For VNi2Pd3SiGe2 (Pm), the biaxial strain in the (001) plane is to be found at which the maximum atomic spin moment equals 1.240 μB within 0.006 μB. Runs are made with revPBE in SIESTA. Prior to these calculations, all structures were relaxed using PBEsol. No settings other than -2.4, -1.2, 0, +1.2 and +2.4 % are available for runs.

At 0 %, a value of 1.303 μB is obtained. As the result is too high and a single run does not indicate the direction, a second calculation is performed at -1.2 %, yielding 1.275 μB.

A straight line through the last two runs reaches the target at about -2.7 %. The nearest available setting, -2.4 %, gives 1.236 μB. The result agrees with the target, 1.240 μB, to within the tolerance. The search is therefore stopped.